The volume per atom of WMoO6 (P4cc) should reach 13.304 Å³, within 0.020 Å³. The biaxial strain in the (001) plane needed for this is found by PBEsol calculations in Quantum ESPRESSO. The available settings are limited to -1, -0.5, 0, +0.5 and +1 %.

Starting at 0 %, the result is 13.419 Å³. As the value is too high and stretching a crystal usually gives it more volume, the next run uses -1 %. The result is 13.203 Å³. A linear estimate from the last two runs gives about -0.53 %. The closest setting available is -0.5 %, which yields 13.309 Å³. The run at -0.5 % gives 13.309 Å³ and meets the target of 13.304 Å³, after three runs.